This section describes a search among 12 crystals of space group P-6m2 that contain palladium for one whose longitudinal speed of sound equals 4.76 km/s, within 0.03 km/s. Each candidate is calculated individually with EAM in LAMMPS 22 Jul 2025. Values of the volume per atom from earlier calculations are available for each candidate and are shown in the table below.

```
candidate  volume per atom (Å³)
CoNiPd                     12.6
Co2AgPd                    13.7
Ni2Pd                      12.5
CoNi2Pd                    12.1
Ag3Pd                      16.5
Co3Pd                      12.2
Co2NiPd                    12.2
Fe3Pd                      12.7
Ni3Pd                      12.1
Fe2CoPd                    12.4
FeCo2Pd                    12.3
Fe2Pd                      12.9
```

Previous calculations on crystals of space group P-6m2 that contain palladium show a tendency for the longitudinal speed of sound to be lower when the volume per atom is larger. This tendency informs the choice of the next candidate.

Starting with FeCo2Pd, the result obtained is 4.90 km/s. Since the result exceeds the target, the next candidate should have a larger volume per atom. Fe2Pd, at 12.9 Å³, is selected and yields 4.57 km/s. Fitting a straight line to the last two points gives a volume per atom of roughly 12.6 Å³ for the target. Among the candidates left, CoNiPd, with 12.6 Å³, is closest. Its result is 4.70 km/s. On a linear estimate from the last two results, the target corresponds to a volume per atom of about 12.5 Å³. The candidate nearest to this is Ni2Pd, at 12.5 Å³, and the calculation gives 4.54 km/s. The result for Ni2Pd moved away from the target, contrary to the rule of thumb, which shows that the volume per atom is not the only factor. The search continues. Being below the target, this result points to a crystal with a smaller volume per atom. Fe2CoPd, whose volume per atom is 12.4 Å³, gives 4.79 km/s. This crystal is therefore the one sought, and the search ends after five runs.